Finding a crystal with a wanted maximum zone-centre phonon frequency without LO shift among crystals of space group P3m1

Which of these 12 crystals of space group P3m1 reaches a maximum zone-centre phonon frequency without LO shift of 253.23 cm⁻¹, to within 20.00 cm⁻¹? To find out, we run PBEsol calculations in the unnamed plane-wave code, one crystal after another. Earlier calculations give the bulk modulus of all candidates, collected in the following table.

| candidate | bulk modulus (GPa) |
|---|---|
| Mg6TeSeS4 | 50.7 |
| MgCdSe2 | 49.4 |
| Ta2NbVC2 | 250.5 |
| NbGaN2 | 191.1 |
| Ga2In4As3P3 | 63.7 |
| Hg3TeSeS | 48.8 |
| Zr2VCN2 | 266.1 |
| Nb4MoCN4 | 334.6 |
| SiGe7 | 70.9 |
| VW3CN3 | 384.7 |
| Ta2Nb2CN3 | 330.9 |
| Mg2ZnCdS4 | 62.2 |

In earlier results for crystals of space group P3m1, the maximum zone-centre phonon frequency without LO shift was mostly higher where the bulk modulus was higher. We use that to pick the next candidate. To begin, we calculate Nb4MoCN4 and obtain 690.24 cm⁻¹. Above target. Going to a lower bulk modulus, we calculate Hg3TeSeS (48.8 GPa) and get 258.11 cm⁻¹. This crystal meets the target within the tolerance. The search took two runs in total.